### Matching a set density within crystals of the Cu3Au type

Using r2SCAN in VASP, the density is calculated candidate by candidate until one of the 10 crystals of the Cu3Au type comes within 0.3 g/cm³ of 16.3 g/cm³.

Below, each candidate is shown with its mean atomic mass, which is available in advance.

| candidate | mean atomic mass (u) |
|---|---|
| Au3Rh | 173.5 |
| GdSn3 | 128.3 |
| LuIn3 | 129.9 |
| ZnAu3 | 164.1 |
| TaRh3 | 122.4 |
| Pd3Ir | 127.9 |
| TaAg3 | 126.1 |
| CaSn3 | 99.1 |
| Nb3Ge | 87.8 |
| MnCo3 | 57.9 |

Within crystals of the Cu3Au type, earlier results point to a higher density for those with a higher mean atomic mass, in most cases. This serves as a guide in the search.

Starting with GdSn3, the calculation gives 8.2 g/cm³.

The result falls short of the target. Moving to a higher mean atomic mass, the next candidate is Au3Rh (173.5 u), which gives 17.4 g/cm³.

A linear estimate from the last two results gives a mean atomic mass of about 168.1 u. With 164.1 u, ZnAu3 is the closest of the remaining crystals, and it yields 16.3 g/cm³.

With this result, the search has found its crystal.